Adjusting biaxial strain in the (0001) plane to reach a chosen volume per atom in SiSn (wurtzite)

Goal: a volume per atom of 27.76 Å³ (tolerance 0.04 Å³) for SiSn (wurtzite), by adjusting the biaxial strain in the (0001) plane. Method: GFN1-xTB in tblite. Calculations can be carried out at 0, +0.75, +1.5 and +2.25 % and at no other setting.

At 0 %, the first result was 27.52 Å³.

The last value was too low. Because stretching a crystal usually gives it more volume, I chose +0.75 % for the next run, and it gave 27.79 Å³.

The result lies within the tolerance of the target, so no further runs are needed.

I estimate by interpolation that exactly 27.76 Å³ is reached at about +0.667 %.